Ta5NbRu6 (C2/m): the pressure required for a prescribed mean nearest-neighbour distance

We sought the pressure at which the mean nearest-neighbour distance of Ta5NbRu6 (C2/m) reaches 2.6723 Å, within 0.0008 Å, using PET-OMAD-S calculations in UPET 0.3.1. Runs can be carried out only at 0, 2, 4 and 6 GPa, with no intermediate settings.

Starting at 0 GPa, we obtain 2.6874 Å. It is known that pressure usually brings the atoms closer together. As the value reached so far is too high, the search moves to the side this points to, where 4 GPa gives 2.6767 Å. A straight line through the last two runs reaches the target at about 5.6 GPa. The nearest available setting is 6 GPa, which gives 2.6718 Å. With this result inside the tolerance, the search stops, having taken three runs in total.

All runs described above are summarised below, listed in the sequence in which they were performed.

\begin{tabular}{lr}
\hline
pressure (GPa) & mean nearest-neighbour distance (Å) \\
\hline
0 & 2.6874 \\
4 & 2.6767 \\
6 & 2.6718 \\
\hline
\end{tabular}